**Minimum direct gap of AlInO3 (R32) as a function of biaxial strain in the (10-10) plane**

At which biaxial strain in the (10-10) plane does the minimum direct gap of AlInO3 (R32) come to 2.72 eV, within 0.02 eV? Runs with PBEsol in VASP 6.6.1 were made to find out. No runs were possible between or beyond the listed settings, which were -2, -1, 0, +1 and +2 %.

The first run, at 0 %, gave 2.84 eV.
The result exceeded the target, but a single run gave no direction. A second run at −1 % gave 2.87 eV.
This moved away from the target, so the search turned to the other side, at +1 %, which gave 2.73 eV.
This was within the tolerance, and the search ended after three runs.